Which of the crystals of space group P-6m2 has the wanted formation energy

Among 15 crystals of space group P-6m2, find one with a formation energy of −2.3795 eV/atom to within 0.1000 eV/atom. Each candidate needs its own PBE calculation in the unnamed plane-wave code.

Earlier calculations give the mean nearest-neighbour distance of each candidate. They are listed below.

```
candidate	mean nearest-neighbour distance (Å)
La2ScFeO6	2.08
ScZnSi	2.58
Sc2Ni2N3Cl3	2.15
HfVN2	2.15
Na8Li3InPb4	3.17
Cu2SeO	2.30
TiWSi2	2.59
Cr3Co3Ge2	2.52
Sc2InCuO4	2.04
Ge3Sn	2.54
Hf2Pb2P3Cl3	2.72
Ni2BrN	2.24
Sc2ZnPbO6	2.07
Ti6GaPb	2.89
CuScO2	2.12
```

We use a rule from earlier results for crystals of space group P-6m2. A larger mean nearest-neighbour distance usually comes with a higher formation energy. This guides the choice.

The first candidate is Na8Li3InPb4. Its formation energy comes out at −0.1361 eV/atom. This is above the target. Next comes Cr3Co3Ge2, whose mean nearest-neighbour distance is smaller: 2.52 Å. It gives 0.0075 eV/atom. The result for Cr3Co3Ge2 moved away from the target, against the rule of thumb. So the mean nearest-neighbour distance is not all that counts. We carry on. A smaller mean nearest-neighbour distance should bring the value down. So we try Sc2ZnPbO6, at 2.07 Å. The result is −2.0770 eV/atom. That is too high. So we pick a crystal with a smaller mean nearest-neighbour distance: Sc2InCuO4, whose mean nearest-neighbour distance is 2.04 Å. It gives −2.4016 eV/atom. This is the crystal we were looking for.